Which of 11 elemental crystals has an elastic constant C12 of 139 GPa, within 9 GPa? We calculate the elastic constant C12 one candidate at a time with MEAM in LAMMPS. The candidates and their volumes per atom, known from earlier calculations, appear in the table.

| candidate | structure | volume per atom (Å³) |
|---|---|---|
| Mg | R-3m | 23.181 |
| Nb | bcc | 18.008 |
| Y | hcp | 33.173 |
| Mg | bcc | 22.830 |
| Ni | bcc | 10.912 |
| Pt | fcc | 15.029 |
| Mg | hcp | 23.174 |
| Si | diamond | 19.981 |
| Li | R-3m | 21.252 |
| C | diamond | 5.623 |
| Co | fcc | 11.058 |

The choice follows a trend from earlier results for elemental crystals: where the volume per atom is larger, the elastic constant C12 is mostly lower.

The first candidate is Mg (hcp), and its elastic constant C12 comes out at 26 GPa. To bring the value up, we take Pt, a crystal with a smaller volume per atom of 15.029 Å³. The result is 255 GPa. A linear estimate from the last two results suggests a volume per atom of roughly 19.155 Å³. The closest remaining candidate is Si, with 19.981 Å³, whose calculation yielded 67 GPa. The linear estimate through the last two points is a volume per atom of 18.084 Å³. The nearest candidate still open is Nb, with 18.008 Å³. The result is 138 GPa. After four runs, Nb gives 138 GPa and meets the target.